## Finding the pressure at which Ba3ZnP2O (P4/mmm) reaches a target band gap

This section seeks the pressure that brings the band gap of Ba3ZnP2O (P4/mmm) to 0.599 eV, within 0.010 eV. The calculations are done with r2SCAN in the unnamed plane-wave code. Within this work, runs are possible at 0, 1.5, 3 and 4.5 GPa and at no other settings.

The first run, at 0 GPa, gives 0.798 eV. A value that is too high at an end of the range leaves just one direction to go. So the search moves to 1.5 GPa. This run gives 0.731 eV.

According to a linear estimate from the last two runs, the target lies near 4.5 GPa. The closest available setting, 4.5 GPa, gives 0.598 eV. With this value inside the tolerance, the search is complete after three runs.